### Share of K replaced by Cs needed for K2ICl (P4/mmm) to reach a target volume per atom

For K2ICl (P4/mmm), the share of K replaced by Cs was sought at which the volume per atom equalled 40.249 Å³ to within 0.600 Å³. All runs used PBEsol in the unnamed code. The available runs covered 0, 25, 50, 75 and 100 %, and nothing in between or beyond.

The starting point was 50 %. The result was 45.229 Å³.
This was too high. With only one run, the direction was not yet known, so a second run was made at 0 %. It gave 37.579 Å³.
The last two runs, joined by a straight line, indicated about 17 %. At 25 %, the closest available, the result was 40.528 Å³.
The tolerance was met, and the search ended here.